Which of 12 crystals that contain boron has a minimum direct gap of 0.803 eV, within 0.080 eV? The minimum direct gap is calculated with PBEsol in VASP 6.6.1, one candidate at a time.

Already available for all candidates is the mean atomic mass:

```
candidate         mean atomic mass (u)
ScIn2BN4 (C2/m)                   42.7
Al5B2P7 (R3m)                     26.7
Sc3BN4 (P3m1)                     25.2
Sc5B2N7 (R3m)                     24.6
Al3B2As3P2 (R3m)                  38.9
ScGaBN3 (Cm)                      27.9
B6Sb (R-3m)                       26.7
Ga2B2PN3 (P3m1)                   29.3
AlIn2B2P5 (Cm)                    43.3
Sc2B3N5 (R3m)                     19.2
B4Sb2AsP (I-42m)                  49.1
AlBN2 (Pmc2_1)                    16.5
```

Among crystals that contain boron, earlier results indicate that a higher mean atomic mass mostly goes with a smaller minimum direct gap. The choice of candidates was guided by this.

For Al3B2As3P2, taken first, the minimum direct gap is found to be 0.435 eV. This is too low, so a crystal with a lower mean atomic mass is taken next: Ga2B2PN3, with 29.3 u. It gives 0.791 eV. This result meets the target of 0.803 eV, so the crystal sought has been found, after two runs.